### A target minimum direct gap among crystals of three elements

Which of 10 crystals of three elements has a minimum direct gap of 5.6 eV, within 0.2 eV? To answer this, r2SCAN+rVV10 calculations are run in VASP 6.6.1 on one candidate after another. The geometries were taken from an earlier relaxation with PBEsol. For all candidates the mean atomic mass is available in advance, as shown below.

| candidate | structure | mean atomic mass (u) |
|---|---|---|
| ZrHfO4 | P-4m2 | 55.62 |
| Ga3In2As5 | R3m | 81.34 |
| Zn2TeS | R3m | 72.60 |
| SnSiO4 | C222_1 | 35.13 |
| NaReO4 | I4_1/a | 45.53 |
| Ge3SnO8 | P2/m | 38.72 |
| GaInSe2 | Pmn2_1 | 85.62 |
| AlBN2 | P3m1 | 16.45 |
| YAgTe2 | P-42_1m | 112.99 |
| HfTiO4 | P2_1 | 48.39 |

Among crystals of three elements, earlier results show that those with a higher mean atomic mass mostly have a smaller minimum direct gap. This trend guided the choice of candidates.

As a starting point, GaInSe2 is calculated, giving a minimum direct gap of 1.5 eV. Since the result lies below the target, the next candidate should have a lower mean atomic mass. This is AlBN2, with 16.45 u, and its calculation gives 5.6 eV. With this result the search is complete: this crystal is the one that was looked for, and it took two runs to find it.